The question is at which pressure the lattice parameter c of La2AlAs3 (P-6m2) reaches 10.419 Å, within 0.003 Å. We answer it with PET-OMAD-S calculations in UPET. Runs exist for 0, 0.5, 1, 1.5 and 2 GPa. Those are the only settings we can pick from.

We start at 0 GPa and get 10.425 Å.

The current value is too high. It is known that pressure usually shortens the lattice parameters. Following that, the next setting is 1 GPa, with a result of 10.391 Å.

The target lies between the results at 0 GPa and 1 GPa, so we try 0.5 GPa, which sits between them. It gives 10.408 Å.

The search stops with no setting found. The two neighbours 0 GPa and 0.5 GPa bracket the target, 10.419 Å, but both results are outside the tolerance. We report 0 GPa as the closest, at 10.425 Å, and note that a straight line between the two results reaches the target at about 0.18 GPa.